## Search among crystals that contain titanium for a given mean nearest-neighbour distance

Target: mean nearest-neighbour distance of 1.930 Å, within 0.010 Å, among 17 crystals that contain titanium. Method PET-OMAD-S+D3(BJ), program UPET 0.3.1, one candidate per run. Already available for all candidates is the mean atomic mass:

```
candidate                  mean atomic mass (u)
HfTiSi4C6 (P3m1)                          34.23
BaTiO3 (Amm2)                             46.64
Zr3TiO8 (I-42m)                           37.46
Ba2TiSnO6 (Fm-3m)                         53.72
BaTiO3 (C222_1)                           46.64
TiSn3O8 (I-42m)                           44.33
Hf3TiO8 (I-42m)                           59.28
Li2La2Ti3O10 (I4/mmm)                     35.02
TiCu4S4 (I-42m)                           47.81
TiO2 (P4_2/mnm)                           26.62
PbTiO3 (cubic perovskite)                 60.61
HfTiO4 (I-4m2)                            48.39
HfTiO4 (P2_12_12)                         48.39
TiSiC2 (P3m1)                             24.99
Ba2TiSnO6 (P4/mmm)                        53.72
TiSi3C4 (R3m)                             22.52
TiSnF8 (Cmmm)                             31.86
```

For crystals that contain titanium, a higher mean atomic mass has mostly been found together with a larger mean nearest-neighbour distance in earlier results. The next candidate was selected on this basis.

First run, BaTiO3 (C222_1): mean nearest-neighbour distance 2.101 Å. To bring the value down, TiO2 is calculated (mean atomic mass 26.62 u, lower): 1.935 Å. This matches the target within the tolerance, and the search ends with this crystal.